For Ca3SbN (Pm-3m), we look for the pressure at which the minimum direct gap comes to 0.259 eV, allowing 0.006 eV either way. We use WC in Elk for each calculation. Keep in mind that the structures were first relaxed with PBEsol, and only then were the values calculated with another method. The available settings are 0, 1.5, 3 and 4.5 GPa, and runs can only be done at these values.

The calculation at 0 GPa comes first and gives 0.341 eV. Here is what we know so far: the first run used the end of the range, and its value is too high. The remaining settings all lie on one side of it. Trying 3 GPa next, we get 0.256 eV. Good, that lies within the tolerance of the target value. The search ends here.